## Target lattice parameter c of AlGaInAs3 (Pm): scan over share of As replaced by Sb

We searched for the share of As replaced by Sb that brought the lattice parameter c of AlGaInAs3 (Pm) to 10.32 Å, within 0.04 Å, using PBEsol calculations in VASP 6.6.1. Only the settings 0, 33.3, 66.7, 83.3 and 100 % were accessible to the calculations.

The first run, at 83.3 %, gave 10.71 Å.

The value was above the target. Since a single run gave no direction, we tried 66.7 % next, which gave 10.60 Å.

From the last two runs, a linear estimate placed the target near 24 %. We used the closest available setting, 33.3 %, and obtained 10.31 Å.

The value fell within the tolerance around the target of 10.32 Å, which ended the search.